The mean nearest-neighbour distance of Al6Cu3IrRu4 (Amm2) should come to 2.5274 Å, within 0.0005 Å. The question is which biaxial strain in the (001) plane achieves this, and r2SCAN calculations in the unnamed code settle it. The calculations could be run only at 0, +0.5, +1 and +1.5 %.

The first run, at 0 %, gives 2.5237 Å.

A known effect guides the next step: stretching a crystal usually moves its atoms apart. The value so far is too low. So the search moves to +1 %. That run gives 2.5315 Å.

By a linear estimate, the target lies near +0.47 %. The next run uses the closest setting, +0.5 %. It returns 2.5276 Å.

This meets the target closely enough, and the search ends.